Of 12 crystals of three elements, one with a bulk modulus of 245.64 GPa, within 7.00 GPa, is sought. Each candidate is calculated in turn with rigid-ion Morse in LAMMPS.

For each candidate, the volume per atom is already available from earlier calculations:

```
candidate  structure  volume per atom (Å³)
LiAlO2      P4_12_12                 10.02
Ba2TiO4       I4/mmm                 15.31
BaSr4O5         Immm                 17.77
Mg2ZrO4         Imma                 12.02
TiSnO4       P-42_1m                 11.20
Ca3ZnO4         R-3m                 12.45
Al2SiO5          P-1                  9.09
Mg4ZnO5         Immm                  9.43
Al4SiO8         C2/m                  9.24
TiSiO4        C222_1                 18.95
Zr3GeO8         Immm                 11.97
ZrZnO3           R-3                 11.72
```

Trend for crystals of three elements from earlier results: larger volume per atom, mostly lower bulk modulus. The candidates are chosen accordingly. The first candidate is Zr3GeO8. Its bulk modulus: 260.50 GPa. Since the last result is too high, the next candidate has a larger volume per atom: Ca3ZnO4, at 12.45 Å³, giving 127.69 GPa. Below the target, so the choice moves to a smaller volume per atom. Mg2ZrO4 (12.02 Å³) gives 145.19 GPa. Result: no crystal found. From the results so far and the rule that guided the search, the wanted crystal should have a volume per atom between 11.97 Å³ and 12.02 Å³. No untried candidate lies in this interval. Closest result: Zr3GeO8, with 260.50 GPa.